The question was which of 8 films with (100) faces that contain cobalt has a maximum atomic spin moment of 1.069 μB, within 0.070 μB. We calculated the maximum atomic spin moment for one candidate at a time with LDA in VASP. Before these calculations, all structures had already been relaxed with PBE.

Earlier calculations had given the density of states near the Fermi level for every candidate, as shown in the following table.

| candidate | crystal structure | film | DOS within 0.2 eV of the Fermi level (states/eV per atom) |
|---|---|---|---|
| LaCoSi(100) | P4/nmm | 10.1 Å | 0.6 |
| Al2GaCo3(100) | – | 8 Å, Ga at the surface | 1.1 |
| Al2Co3Ge(100) | – | 8 Å, Ge at the surface | 1.1 |
| Co2Rh3Ir(100) | – | 13 Å, Co at the surface | 1.5 |
| Fe2CoNi(100) | Imm2 | 7.4 Å | 1.1 |
| AlCo(100) | – | 8 Å, Al at the surface | 1.1 |
| BaCoNiAs2(100) | I-4m2 | 8.1 Å | 0.7 |
| Al2Co3Si(100) | – | 8 Å, Si at the surface | 1.1 |

Among films with (100) faces that contain cobalt, a higher density of states near the Fermi level had mostly gone with a larger maximum atomic spin moment in earlier results, and we chose candidates accordingly.

For Co2Rh3Ir(100), the first candidate, the result was 1.810 μB.

Too high. The next candidate, Al2GaCo3(100), had a lower density of states near the Fermi level of 1.1 states/eV per atom and came out at 1.079 μB.

That matched the target of 1.069 μB, and no further crystals were checked.